PBEsol calculations in VASP 6.6.1 are run one candidate at a time to find which of 9 crystals that contain iron has a density of 9.26 g/cm³, within 0.30 g/cm³. Known values of mean atomic mass for all candidates are as follows.

| candidate | structure | mean atomic mass (u) |
|---|---|---|
| Fe2CS | Pmc2_1 | 38.9 |
| Fe3Ni5Pt4 | Pmmm | 103.4 |
| Fe3NiPtIr | P4mm | 102.3 |
| FeNiB | Ima2 | 41.8 |
| In2Fe4Co | R-3m | 73.1 |
| FeRuSi4 | P4/mmm | 44.9 |
| MnFe2Co3Ni6 | Pmm2 | 58.0 |
| Nb4FeS8 | F-43m | 52.6 |
| Fe5Co6NiPt2 | P4mm | 77.3 |

Guiding the choice here is a trend from earlier results for crystals that contain iron, in which a higher mean atomic mass mostly comes with a higher density. FeNiB is the first candidate. Its density is 8.04 g/cm³. Since the result is too low, Nb4FeS8 is chosen for its higher mean atomic mass (52.6 u). It gives 4.72 g/cm³. Nb4FeS8 moved the result away from the target. Mean atomic mass is evidently not the only factor, and the search continues. Since the result is too low, Fe5Co6NiPt2 is chosen for its higher mean atomic mass (77.3 u). It gives 11.16 g/cm³. The last two results, joined by a straight line, suggest a mean atomic mass near 70.0 u. Next is In2Fe4Co (73.1 u), the closest remaining, with 9.09 g/cm³. The search is complete, since this crystal's result is within the tolerance.